Calculations with PET-OMAD-S in UPET 0.3.1 are made, one candidate after another, to find which of 10 films with (10-10) faces reaches a surface energy of 3.04 J/m² within 0.10 J/m².

Earlier calculations provide the mean nearest-neighbour distance for every candidate. These values are given in the following table.

\begin{tabular}{lrrr}
\hline
candidate & crystal structure & film & mean nearest-neighbour distance (Å) \\
\hline
HfN(10-10) & NiAs type & 5.5 Å & 2.16 \\
Hf3CN2(10-10) & P6\_322 & 4.7 Å & 2.09 \\
PdIr5(10-10) & P-3m1 & 7.0 Å & 2.62 \\
TaNbC2(10-10) & R-3m & 4.6 Å & 2.06 \\
Na2BrCl(10-10) & R-3m & 10.8 Å & 2.70 \\
CdSe(10-10) & wurtzite & 7.4 Å & 2.57 \\
Ti3Ta3Cu2Ru4(10-10) & P-3m1 & 3.8 Å & 2.47 \\
ZrHfC2(10-10) & R-3m & 4.7 Å & 2.15 \\
MoSiC2(10-10) & P6\_3mc & 8.0 Å & 1.87 \\
AlSb(10-10) & wurtzite & 3.8 Å & 2.62 \\
\hline
\end{tabular}

Earlier results for films with (10-10) faces show that those with a larger mean nearest-neighbour distance mostly have a lower surface energy. This guides the choice of candidates.

The first candidate is AlSb(10-10), for which the surface energy comes out as 0.51 J/m². Since the value is too low, TaNbC2(10-10) is calculated next, its mean nearest-neighbour distance (2.06 Å) being smaller. The result is 3.73 J/m². A straight line through the preceding two results points to a mean nearest-neighbour distance of about 2.18 Å. The candidate nearest this value is HfN(10-10) (2.16 Å), for which 1.95 J/m² is obtained. A straight line through the last two results places the target at a mean nearest-neighbour distance of about 2.10 Å. Of the remaining candidates, Hf3CN2(10-10) comes nearest (2.09 Å), and it gives 2.98 J/m². For Hf3CN2(10-10) the result, 2.98 J/m², is within the required tolerance. The search is complete after four runs.